## The volume per atom of SrBi2O6 (P-31m) as a function of pressure

At which pressure does the volume per atom of SrBi2O6 (P-31m) reach 15.6 Å³, within 0.1 Å³? Calculations with PET-OMAD-S in UPET are used to answer this. Calculations are available at 0, 2.5, 5 and 7.5 GPa and at no other settings.

We begin at 0 GPa, where the calculation yields 15.9 Å³. So far the result is too high. It is known that pressure lowers the volume per atom, and this points the search toward 5 GPa. The value there is 15.0 Å³. A linear estimate from the last two results puts the target near 1.7 GPa. The closest setting that can be used is 2.5 GPa, where the result is 15.4 Å³. The neighbouring settings 0 GPa and 2.5 GPa bracket the target of 15.6 Å³, yet neither result lies within the tolerance. The closer of the two is 2.5 GPa, with 15.4 Å³. A straight line between the two results reaches the target at about 1.5 GPa.